### The formation energy of crystals that contain tungsten and the search for a target value

Among 15 crystals that contain tungsten, the aim was to find one with a formation energy of −2.4927 eV/atom, within 0.1000 eV/atom. Each candidate was calculated separately with LDA in GPAW.

Before the search, the mean nearest-neighbour distance of each candidate was collected from earlier calculations:

<table>
<tr><th>candidate</th><th>mean nearest-neighbour distance (Å)</th></tr>
<tr><td>NbWO4 (I-4m2)</td><td>1.97</td></tr>
<tr><td>WSi2 (I4/mmm)</td><td>2.58</td></tr>
<tr><td>AgWO3 (cubic perovskite)</td><td>2.08</td></tr>
<tr><td>CoNiIrW (Pmmm)</td><td>2.55</td></tr>
<tr><td>ZrZn6W (P4/mmm)</td><td>2.68</td></tr>
<tr><td>TiAlWC (P6_3mc)</td><td>2.25</td></tr>
<tr><td>RuWN (P4/nmm)</td><td>2.28</td></tr>
<tr><td>TiAlCuW (F-43m)</td><td>2.63</td></tr>
<tr><td>WMoTe4 (P-6m2)</td><td>2.69</td></tr>
<tr><td>NiW3 (Fm-3m)</td><td>2.64</td></tr>
<tr><td>TaWMo2 (Heusler)</td><td>2.72</td></tr>
<tr><td>Ti2NbAl10W3 (P4mm)</td><td>2.70</td></tr>
<tr><td>TaNb2Ru2W (P4mm)</td><td>2.70</td></tr>
<tr><td>TiWSi4 (F222)</td><td>2.49</td></tr>
<tr><td>WSiO4 (P-42_1m)</td><td>1.80</td></tr>
</table>

For crystals that contain tungsten, earlier results had shown that a larger mean nearest-neighbour distance mostly went with a higher formation energy. The next candidate was chosen with this in mind.

1. The search began with TiWSi4. Its formation energy came out as −0.5211 eV/atom.
2. To bring the value down, a candidate with a smaller mean nearest-neighbour distance was needed. The choice was WSiO4, at 1.80 Å, and its result was −2.5234 eV/atom.

This identified the crystal that had been sought, so no more candidates were checked.